The aim is to find the biaxial strain in the (001) plane at which the band gap of PbTe (rock salt) reaches 1.626 eV, to within 0.004 eV. This is answered with PBE0 calculations in PySCF. The geometries used here are not relaxed with the same method as the properties. They come from an earlier relaxation with PBEsol. Calculations can be run only at the following settings: 0, +0.75, +1.5 and +2.25 %.

The first run, at 0 %, gives 1.589 eV. Next is +1.5 %, which gives 1.653 eV. It was chosen because the first run, at an extreme of the range, gave a value below the target, so only one side of the range was left to search. Fitting a straight line to the last two results puts the target at roughly +0.87 %. The closest setting that can be used is +0.75 %, and it gives 1.625 eV. The target is reached to within tolerance, and the search ends.